Selecting from films with (001) faces by maximum atomic spin moment

Which of 13 films with (001) faces has a maximum atomic spin moment of 3.79 μB, to within 0.09 μB? To answer this, the maximum atomic spin moment is calculated for one candidate at a time, with PBEsol in GPAW.

Earlier calculations give the density of states near the Fermi level for every candidate, as set out in the following table.

| candidate | crystal structure | film | DOS within 0.2 eV of the Fermi level (states/eV per atom) |
|---|---|---|---|
| FeNi(001) | Pmma | 17.2 Å | 0.817 |
| Fe(001) | bcc | 11.2 Å | 1.268 |
| FeGe(001) | P2_13 | 4.6 Å | 0.882 |
| MnAu2(001) | I4/mmm | 12.9 Å | 0.498 |
| Fe3Ni2(001) | Immm | 6.6 Å | 1.028 |
| Mn2AgPdAs2(001) | P-4m2 | 6.5 Å | 0.264 |
| CoRu(001) | – | 8 Å, Ru at the surface | 1.699 |
| MnSi(001) | P2_13 | 8.9 Å | 0.567 |
| HfTiZn(001) | – | 11 Å, Hf at the surface | 0.819 |
| CoRh(001) | P2/m | 18.9 Å | 1.516 |
| MgMnGe(001) | P4/nmm | 6.4 Å | 0.692 |
| VPt4Si2Ge(001) | – | 7 Å, V at the surface | 0.601 |
| MnGaFeAs(001) | P2_1 | 14.0 Å | 0.802 |

For films with (001) faces, previous results indicate that the maximum atomic spin moment is mostly smaller where the density of states near the Fermi level is higher. The search makes use of this when choosing the next crystal. Starting with Fe(001), we obtain a maximum atomic spin moment of 2.86 μB. Since the value falls short of the target, the next candidate should have a lower density of states near the Fermi level. This is HfTiZn(001), at 0.819 states/eV per atom, which yields 0.11 μB. The result for HfTiZn(001) moved away from the target, against the rule of thumb, so density of states near the Fermi level is not all that counts. The search goes on. Since the value falls short of the target, the next candidate should have a lower density of states near the Fermi level. This is Mn2AgPdAs2(001), at 0.264 states/eV per atom, which yields 3.92 μB. That is too high, so the next candidate is a crystal with a higher density of states near the Fermi level: MnAu2(001), whose density of states near the Fermi level is 0.498 states/eV per atom. It gives 3.83 μB. This crystal is therefore the one we were looking for, and no further candidates need checking.